### Volume per atom of TiO2 (I4_1/amd) as a function of strain along [001] under uniaxial stress

Question: at which strain along [001] under uniaxial stress does the volume per atom of TiO2 (I4_1/amd) reach 11.25 Å³, within 0.01 Å³? We answer this with PET-OMAD-S calculations in UPET 0.3.1. Only the settings -2, -1, 0, +1 and +2 % are available for runs.

The first run, at 0 %, gives 11.30 Å³. So far the result is too high. From physics, stretching a crystal usually gives it more volume. The next setting is chosen on the side this points to. -1 % gives 11.25 Å³. This value is close enough to the target of 11.25 Å³. The search took two runs.